Among 14 crystals with the rock-salt structure, the one with an elastic constant C11 of 158 GPa, within 20 GPa, is sought. The elastic constant C11 is calculated for one candidate at a time with PET-OMAD-S in UPET.

Earlier calculations provide the mean nearest-neighbour distance of every candidate, as summarised in the table below.

```
candidate,mean nearest-neighbour distance (Å)
RbI,3.65
NaBr,2.97
SnAs,2.86
ZnTe,2.83
TaGe,2.60
TaB,2.28
SiC,2.02
KF,2.65
LiBr,2.71
CaSe,2.93
CaTe,3.15
TaC,2.22
TaAs,2.61
LaAs,3.07
```

The choice of the next candidate was guided by earlier results for crystals with the rock-salt structure, according to which the elastic constant C11 mostly falls as the mean nearest-neighbour distance rises.

1. A first calculation is performed for CaTe and yields an elastic constant C11 of 95 GPa.
2. With the result below the target, LaAs is selected next for its smaller mean nearest-neighbour distance of 3.07 Å. This yields 158 GPa.

For LaAs, the calculated 158 GPa meets the target of 158 GPa, so no further candidates are calculated.